# Dependence of the volume per atom of GaN (wurtzite) on share of N replaced by As

The question is which share of N replaced by As gives GaN (wurtzite) a volume per atom of 12.049 Å³, allowing 0.300 Å³. It is settled by PET-MAD-S 1.6 calculations in UPET 0.3.1. Runs exist for 0, 16.7, 66.7, 83.3 and 100 % only.

The first run, at 83.3 %, gives 20.435 Å³. The result exceeds the target. To find the direction, a second run follows at 100 % and yields 22.838 Å³.

Drawing a straight line through the two latest results puts the target near 25 %. At 16.7 %, the nearest setting, the result is 12.867 Å³. A further step in the same direction, to 0 %, returns 11.371 Å³. Settings 0 % and 16.7 % sit next to each other, and their results enclose 12.049 Å³ without either falling within the tolerance. Closest is 0 %, giving 11.371 Å³. A linear estimate puts the target at about 8 %.